Tuning the volume per atom of Si3Ge5 (P-43m) by varying the biaxial strain in the (001) plane

We look for the biaxial strain in the (001) plane that brings the volume per atom of Si3Ge5 (P-43m) to 21.72 Å³, with a tolerance of 0.03 Å³, using Tersoff calculations in LAMMPS 22 Jul 2025. Calculations are possible at -1, -0.5, 0, +0.5 and +1 %, but not at any setting in between.

The first run, at 0 %, gives 21.60 Å³. The value so far is too low. Since stretching a crystal usually gives it more volume, the next setting should be +0.5 %, which gives 21.73 Å³. As this falls within the tolerance, we stop the search, having made two runs in total.